# Finding a target density among crystals of space group Fmm2

The question was which of 14 crystals of space group Fmm2 comes to a density of 9.54 g/cm³, within 0.40 g/cm³. I calculated the density one candidate at a time with PBEsol in VASP. The mean atomic mass was known beforehand for all candidates, and I have listed it in the table below.

| candidate | mean atomic mass (u) |
|---|---|
| Si3Ge | 39 |
| NbWMo5 | 108 |
| ZnCu2SnSe2S2 | 67 |
| FeCoPd2B2 | 58 |
| Ba4Mg2In2Si3Ge | 82 |
| CsRbPt3S4 | 104 |
| Co7Pt | 76 |
| Hf3TiS4 | 89 |
| Ta4CN3 | 97 |
| NbW2Mo2 | 130 |
| Al3Cu2Ru | 52 |
| Cs2Pb2Br5Cl | 112 |
| Si3Pb | 73 |
| Si3Sn | 51 |

For crystals of space group Fmm2, earlier results show the mean atomic mass and density mostly rise together: where the mean atomic mass is higher, the density is mostly higher as well. That guided the choice.

I started with NbWMo5, whose density came out at 11.45 g/cm³. Being too high, the result pointed to a crystal with a lower mean atomic mass. That was Hf3TiS4, at 89 u, with a result of 9.18 g/cm³. This is therefore the crystal the search was meant to find, reached after two runs.